Setting the volume per atom of FeCoB (Cm) through the strain along [010] under uniaxial stress

At what strain along [010] under uniaxial stress does the volume per atom of FeCoB (Cm) reach 8.798 Å³, to within 0.006 Å³? This is answered with a series of PET-OMat-S calculations in UPET. The permitted settings are fixed at -1.6, -0.8, 0, +0.8 and +1.6 %, and no other values can be requested.

A first calculation at +1.6 % returns 8.902 Å³.

At this point the result is too high. It is known that stretching a crystal usually gives it more volume, so the search moves to +0.8 %, obtaining 8.873 Å³.

A linear estimate from the last two results puts the target at roughly -1.27 %, so the next run is at -1.6 %. It gives 8.786 Å³.

With the target bracketed by -1.6 % and +0.8 %, the search continues at 0 %. The result is 8.846 Å³.

The target is enclosed by the results at -1.6 % and 0 %. An intermediate setting, -0.8 %, returns 8.816 Å³.

The search ends without a match. Settings -1.6 % and -0.8 % are adjacent and bracket 8.798 Å³, yet both results fall outside the tolerance. Of the two, -1.6 % comes closest with 8.786 Å³, and linear interpolation places the target at roughly -1.28 %.